## Which strain along [0001] under uniaxial stress gives B2SbP (R3m) the volume per atom I want

Goal: a volume per atom of 14.516 Å³ for B2SbP (R3m), within 0.030 Å³, by adjusting the strain along [0001] under uniaxial stress. Calculations: r2SCAN+D4, VASP 6.6.1. The only settings available for runs are -3, -1.5, 0, +1.5 and +3 %.

Starting at 0 %, I get 14.682 Å³.

The result so far is too high. Since stretching a crystal usually gives it more volume, I moved to -3 %, which gives 14.352 Å³.

Drawing a straight line through the last two results puts the target near -1.5 %. So next is -1.5 %, giving 14.514 Å³.

That is close enough to 14.516 Å³, so I ended the search here.